Matching a desired mean nearest-neighbour distance within crystals that contain niobium

Which of 10 crystals that contain niobium has a mean nearest-neighbour distance of 2.7062 Å, within 0.0300 Å? Candidates are calculated one at a time with OFR2 in VASP. Below, each candidate is listed with its known mean atomic mass.

<table>
<tr><th>candidate</th><th>mean atomic mass (u)</th></tr>
<tr><td>Nb2Co2SiGe (P-4m2)</td><td>67.4</td></tr>
<tr><td>Nb6AlSb (Pm-3)</td><td>88.3</td></tr>
<tr><td>Nb3Sb (Pm-3n)</td><td>100.1</td></tr>
<tr><td>Nb2GaInO8 (P2)</td><td>41.5</td></tr>
<tr><td>HfNbSi (Ima2)</td><td>99.8</td></tr>
<tr><td>Ba2NbAlO6 (Fm-3m)</td><td>49.1</td></tr>
<tr><td>K2TaNbO6 (Imm2)</td><td>44.8</td></tr>
<tr><td>NbS (NiAs type)</td><td>62.5</td></tr>
<tr><td>NbGaO4 (P2/c)</td><td>37.8</td></tr>
<tr><td>NbCr2 (cubic Laves)</td><td>65.6</td></tr>
</table>

Earlier results for crystals that contain niobium show that those with a higher mean atomic mass mostly have a larger mean nearest-neighbour distance. This guides the choice among the candidates.

1. The first candidate is Nb6AlSb, with a mean nearest-neighbour distance of 2.6354 Å.
2. The result is below the target. A higher mean atomic mass is chosen next: HfNbSi, with 99.8 u, which gives 2.6481 Å.
3. Too low a result calls for a higher mean atomic mass. The candidate Nb3Sb, at 100.1 u, gives 2.7018 Å.

The result agrees with the target of 2.7062 Å within the tolerance. This crystal is the one looked for.